A crystal with a given minimum direct gap among crystals of four elements

The aim is to find, among 12 crystals of four elements, one with a minimum direct gap of 0.89 eV ± 0.07 eV. Candidates are calculated one by one with LDA in VASP 6.6.1. The crystal structures were relaxed beforehand with PBE. For each candidate, the mean atomic mass is known in advance. The values are:

| candidate | structure | mean atomic mass (u) |
|---|---|---|
| NaCdAsO4 | Pnma | 39.19 |
| Sc2Al3BN6 | Cm | 22.14 |
| HfGe2SnO8 | I-4 | 47.54 |
| Cs2LiSbBr6 | Amm2 | 87.39 |
| ZrTiZn2O6 | C2/m | 36.58 |
| Mg2SiSnN4 | I-4 | 31.43 |
| Sc2AlInN4 | I-4m2 | 35.97 |
| ZrHfSi2O8 | Cmm2 | 37.82 |
| LiTa2AgO6 | R3 | 57.27 |
| K2SrSnCl6 | P4/mmm | 49.72 |
| ZrHfTi2O8 | P2 | 41.12 |
| BaCdSeO | Cmcm | 86.18 |

Among crystals of four elements, earlier results link a higher mean atomic mass to a smaller minimum direct gap in most cases. We use this to choose.

The search begins with Sc2Al3BN6. The calculated minimum direct gap is 2.74 eV. This is too high. A crystal with a higher mean atomic mass is next: BaCdSeO, with 86.18 u. It gives 0.86 eV. This meets the target of 0.89 eV. The search ends here.